In this example we search 11 crystals of space group P2/m that contain tellurium for one with a density of 8.134 g/cm³, within 0.090 g/cm³. Each candidate's density is calculated in turn with PBEsol in VASP. The following table gives the mean atomic mass of each candidate. These values are already known.

```
candidate	mean atomic mass (u)
Pb3TeSe2	151.19
GeSnTe2	111.63
Ge3TeSe2	83.91
TaPt2SnTe8	142.55
Pb6TeSe2S3	135.41
Li2YSbTe2Se2	79.71
Sn3TeSe2	106.95
TaVTe4	123.72
TiFeTe4	102.35
TiCoTe4	102.87
SnPbTeSe	133.12
```

In earlier results for crystals of space group P2/m that contain tellurium, the mean atomic mass and the density mostly rise together, with a higher mean atomic mass going with a higher density. This tells us which candidate to pick.

First, TiFeTe4: the calculation gives 7.147 g/cm³. That is too low, so we pick a crystal with a higher mean atomic mass: TaVTe4, whose mean atomic mass is 123.72 u. It gives 8.152 g/cm³. The result is near enough to 8.134 g/cm³, and this crystal is the one we wanted.